At which strain along [110] under uniaxial stress does the bulk modulus of ScAlN2 (P4/mmm) come to 213.69 GPa, give or take 1.00 GPa? We answer this with PBEsol runs in Quantum ESPRESSO 7.5. The available settings are limited to 0, +1.2, +2.4 and +3.6 %, and the answer must be sought among these.

At 0 % the first run comes out at 226.82 GPa. Since the first run already used an extreme setting and its value was too high, the search can only move one way. +2.4 % is next and gives 213.89 GPa. Close enough to 213.69 GPa, so we're done.